### Target band gap of MnO2 (Pnma): scan in biaxial strain in the (001) plane

Calculations with Quantum ESPRESSO at the PBE level are used to find the biaxial strain in the (001) plane at which MnO2 (Pnma) has a band gap of 0.809 eV ± 0.006 eV. The permitted settings are -3, -1.5, 0, +1.5 and +3 %. No other values can be requested.

A first calculation at +1.5 % gives 0.825 eV.

Above target, direction unknown. Next run at 0 %: 0.805 eV. This value meets the target within the tolerance, and the search is finished after two runs.